Which of 12 crystals that contain aluminium has a mean nearest-neighbour distance of 2.000 Å, within 0.030 Å? We calculate the mean nearest-neighbour distance with PBE in CP2K, one candidate at a time. The following table gives the known mean atomic mass for each candidate.

```
candidate	structure	mean atomic mass (u)
Al5Ni	R-3c	32.3
TaAlB4	Pmmm	41.9
Ta4Al11Rh	C222	70.2
Sc4Al3Ru	Im-3m	45.2
Al6SbN5	P3m1	29.5
Al2O3	R3m	20.4
Al2In5Sb7	R3m	105.7
AlGa3Sb3As	R3m	84.5
Al2CoNi	P4/mmm	42.9
AlGa2In3As3P3	P31m	69.0
LaLuAl2O6	R32	46.4
Nb3Al2Mo3	Pmm2	77.6
```

We pick candidates with one trend in mind. In earlier results for crystals that contain aluminium, a higher mean atomic mass mostly came with a larger mean nearest-neighbour distance.

1. Starting with Al5Ni, we get a mean nearest-neighbour distance of 2.714 Å.
2. The value is too high, so we choose Al2O3, which has a lower mean atomic mass of 20.4 u. The calculation gives 1.882 Å.
3. From a linear estimate based on the last two runs, the target should lie at a mean atomic mass near 22.1 u. The closest candidate left is Al6SbN5, with 29.5 u. Its result is 1.977 Å.

This is within the tolerance, so this crystal is the one we were looking for.